Using the unnamed code and PBE, we sought the biaxial strain in the (001) plane at which the mean nearest-neighbour distance of TiVCo2Si2 (Pmn2_1) comes to 2.346 Å, with a tolerance of 0.001 Å. The possible settings are -1.5, -0.75, 0, +0.75 and +1.5 %, and no others.

First result: 2.373 Å, at +1.5 %. The current value is too high. Stretching a crystal usually moves its atoms apart, so 0 % is the next choice, and it gives 2.359 Å. A straight line through the last two runs reaches the target near −1.39 %. The nearest available setting, −1.5 %, gives 2.346 Å. That matches 2.346 Å within tolerance, so the search stops here, after three runs.